Among 12 crystals of space group Fm-3m, we search for an elastic constant C44 of 124.07 GPa, with a tolerance of 5.00 GPa. The elastic constant C44 is calculated for one candidate after another, with r2SCAN in the unnamed code. Below is the mean nearest-neighbour distance of each candidate. These numbers are from earlier calculations.

```
candidate  mean nearest-neighbour distance (Å)
Ba2MgTeO6                                 2.15
Ba2InOsO6                                 2.18
Ca2LiReO6                                 2.04
Ba2AlOsS6                                 2.57
K2TaVO6                                   2.07
Ba2GaOsO6                                 2.16
Li3Y                                      3.13
Sr2HfGeO6                                 2.09
LiAg7                                     2.89
Sr2TiGeO6                                 2.07
K2InAgCl6                                 2.76
Cs2NaMoF6                                 2.31
```

I used a trend from earlier results for crystals of space group Fm-3m. In these, a larger mean nearest-neighbour distance mostly comes with a lower elastic constant C44.

We start with K2InAgCl6. The result is 7.34 GPa.

The value is too low, so the next crystal needs a smaller mean nearest-neighbour distance. We try K2TaVO6 (2.07 Å) and get 120.72 GPa.

This result is within the tolerance, so the search is over. This is the crystal we wanted.